Selection of a crystal with a specified transverse speed of sound from crystals of space group R3m that contain tellurium

It was to be determined which of 14 crystals of space group R3m that contain tellurium has a transverse speed of sound of 1.99 km/s within 0.04 km/s. Candidates were calculated one after the other using UPET at the PET-OMAD-S level. Known values of the mean atomic mass for the candidates are listed as follows.

```
candidate    mean atomic mass (u)
Zn3CdTeSe3                   84.1
ZnInBiTe                    129.2
MgTe                         76.0
PdPtTe2                     139.2
Mg2BeCd2Te5                  92.0
ZnInAsTe                     95.7
Zn3Cd2TeS4                   67.7
ZnInPTe                      84.7
Hg4Te2SeS                   146.1
Al4TeSeC2                    42.3
Hg2TeSe                     151.9
ZnCd3Te3Se                  108.0
ZnInSbTe                    107.4
Zn6HgTe7                    106.1
```

In earlier results for crystals of space group R3m that contain tellurium, candidates with a higher mean atomic mass mostly showed a lower transverse speed of sound. The search is directed accordingly.

The first candidate was PdPtTe2, for which a transverse speed of sound of 1.16 km/s was obtained.

A result below the target was obtained, so ZnInPTe was selected, having a lower mean atomic mass of 84.7 u. The calculation gave 2.22 km/s.

A linear estimate from the last two results indicated a mean atomic mass of about 96.5 u. The nearest remaining candidate, ZnInAsTe (95.7 u), yielded 2.04 km/s.

The value exceeds the target. Accordingly, ZnInSbTe, whose mean atomic mass is higher at 107.4 u, was calculated next and yielded 1.98 km/s.

This crystal is therefore the one that was sought, and the search is ended.